The question is which of 12 films that contain aluminium reaches an ionisation energy of 8.759 eV, with a tolerance of 0.100 eV. HSEsol calculations in the unnamed plane-wave code test one candidate at a time. Geometries come from a prior relaxation with PBE.

Each candidate's band gap is known from earlier calculations and appears in the following table.

| candidate | crystal structure | film | band gap (eV) |
|---|---|---|---|
| ZnAlInO4(11-20) | R3m | 8.2 Å | 3.103 |
| KAlClF3(100) | – | 7 Å, Cl at the surface | 6.533 |
| AlIn4Sb3As2(11-20) | R3m | 6.8 Å | 0.793 |
| KAlHF3(100) | – | 7 Å, H at the surface | 6.958 |
| Al2Ga2InSb5(11-20) | R3m | 8.9 Å | 1.242 |
| Sc3AlN4(010) | C2/m | 4.7 Å | 1.281 |
| AlInCu2O4(11-20) | P-3m1 | 7.8 Å | 1.483 |
| KAlBrF3(100) | – | 7 Å, Br at the surface | 5.689 |
| AlGa2In2As5(11-20) | R3m | 4.2 Å | 2.269 |
| KAlF4(100) | – | 7 Å, F at the surface | 8.507 |
| ScAlIn2N4(010) | Cm | 3.4 Å | 2.643 |
| Al9SbAs2N6(100) | – | 10 Å, Sb at the surface | 1.994 |

The choice rests on earlier results for films that contain aluminium, in which a larger band gap mostly comes with a higher ionisation energy.

The first calculation, for KAlF4(100), gives 10.742 eV. That lies above the target. Choosing a smaller band gap leads to KAlBrF3(100), at 5.689 eV, which gives 7.878 eV. A linear estimate puts the target near a band gap of 6.556 eV, so KAlClF3(100), the nearest remaining at 6.533 eV, comes next. The result is 8.790 eV. It is therefore the crystal that was sought, and no further candidates need checking.